Which of the sheets that contain phosphorus has the band gap we want

We have 15 sheets that contain phosphorus and want one whose band gap is 2.206 eV, give or take 0.070 eV. We calculate the band gap for one candidate after another with PBE in GPAW.

Earlier calculations tell us the mean nearest-neighbour distance of all the candidates. Let us write them down.

```
candidate,mean nearest-neighbour distance (Å)
HfMnPTe2,2.63
Si2GeP3,2.30
TiSnPTe2,2.71
HfTiPTe2,2.66
TaNbIn2P4I4,2.63
MoPBr,2.52
Ge3AsP2,2.39
VPbPCl,2.48
Cd2PI,2.63
HfVPTe2,2.60
SiGeAsP,2.35
Ga2PBr,2.49
TaNbIn2P4Cl4,2.49
TaNbIn2P4Br4,2.54
P2SeS2,2.18
```

For sheets that contain phosphorus, earlier results tell us something useful: when the mean nearest-neighbour distance is larger, the band gap is mostly smaller. So we let the mean nearest-neighbour distance steer the search.

We try Cd2PI first and find 0.583 eV. Since we're below the target, we try Si2GeP3, with its smaller mean nearest-neighbour distance of 2.30 Å. It gives 1.765 eV. We take a linear estimate through the last two results: a mean nearest-neighbour distance of about 2.18 Å. The best match left is P2SeS2, at 2.18 Å, which gives 2.206 eV. So this is the crystal we are looking for, and we stop after three runs.